### The density of ZrTiO4 (P-4m2) as a function of pressure, and where it meets the target

At what pressure does the density of ZrTiO4 (P-4m2) come to 5.47 g/cm³, within 0.01 g/cm³? Calculations with PET-OMat-S in UPET 0.3.1 will settle this. It is worth stating the constraint explicitly: the only settings available for runs are 0, 2.5, 5 and 10 GPa.

A first run at 0 GPa yields 5.17 g/cm³. The value so far is too low. Since pressure raises the density, the next setting should lie on the side this indicates, and so we take 5 GPa, which gives 5.33 g/cm³. A straight line through the last two runs reaches the target at about 9.4 GPa. The nearest available setting is 10 GPa, and it gives 5.47 g/cm³. That lies within the tolerance of the target, so the search ends here.

In order of execution, the runs discussed so far are summarised below.

| pressure (GPa) | density (g/cm³) |
|---|---|
| 0 | 5.17 |
| 5 | 5.33 |
| 10 | 5.47 |